The target is a density of 4.32 g/cm³ for Zn5CdSe6 (P3m1), to within 0.08 g/cm³. Runs with r2SCAN+D4 in the unnamed plane-wave code at different values of the share of Zn replaced by Mg are used to locate it. The available settings for this search are 0, 20, 60, 80 and 100 %, so the answer has to be taken from these alone.

The first run, at 80 %, gives 4.01 g/cm³.
The value is below the target. Since one run alone does not indicate the direction, we try 20 %, which gives 5.03 g/cm³.
A straight line through the last two runs reaches the target at about 62 %. The nearest available setting is 60 %, which gives 4.33 g/cm³.
Since this matches the target of 4.32 g/cm³ within the tolerance, no further runs are needed.